# Searching crystals that contain sodium for a given mean nearest-neighbour distance

The question is which of 11 crystals that contain sodium reaches a mean nearest-neighbour distance of 3.4242 Å, give or take 0.0600 Å. Each candidate gets its own PET-OMat-S calculation in UPET.

For guidance, this is the known mean atomic mass of each candidate:

| candidate | structure | mean atomic mass (u) |
|---|---|---|
| NaLiCl2 | R-3m | 25 |
| NaBi | P4/mmm | 116 |
| KNaPb7 | P3m1 | 168 |
| Na3CuI4 | R-3m | 80 |
| NaLiSb2F12 | R-3m | 31 |
| NaSmNi4Si2 | P-6m2 | 58 |
| NaCu3F7 | C2/c | 32 |
| Ba2Na2H3F3 | P-4m2 | 38 |
| NaLiSi2 | C2/c | 22 |
| Na2LaBiSb | P4/nmm | 103 |
| Na2MnO3 | C2/m | 25 |

In crystals that contain sodium, the trend from earlier results is that the mean nearest-neighbour distance is mostly larger where the mean atomic mass is higher. We'll let that guide the choice.

We start with Na3CuI4, and its mean nearest-neighbour distance comes out at 3.1189 Å. Since the result is below the target, we pick Na2LaBiSb with its higher mean atomic mass of 103 u. That gives 3.0578 Å. So Na2LaBiSb took us further from the target, even though mean atomic mass said otherwise. Mean atomic mass is only a rough guide, and the search continues. Since the result is below the target, we pick NaBi with its higher mean atomic mass of 116 u. That gives 3.4529 Å. That matches the target of 3.4242 Å within the tolerance, so this crystal is the one we wanted.